For InSe (single layer), the strain along the line at right angles to a shortest lattice vector under uniaxial stress is sought at which the electron affinity equals 4.621 eV to within 0.010 eV. The calculations use PBEsol in SIESTA 5.4.2. Structural relaxation had been carried out earlier with PBE, not with the method of these calculations. Calculations are possible at -1.2, 0, +1.2 and +2.4 % and at no other settings.

The initial run at 0 % gives a value of 4.525 eV. This is too low. One run does not show which direction to take, so a second run is made at +2.4 %. It gives 4.646 eV. The runs at 0 % and +2.4 % lie on either side of the target. The next run, at +1.2 %, gives 4.583 eV. Since +1.2 % and +2.4 % are neighbours among the available settings and bracket the target of 4.621 eV without either meeting the tolerance, no suitable setting exists. The better of the pair is +2.4 %, which gives 4.646 eV. A linear fit between the two results puts the crossing at about +1.9 %.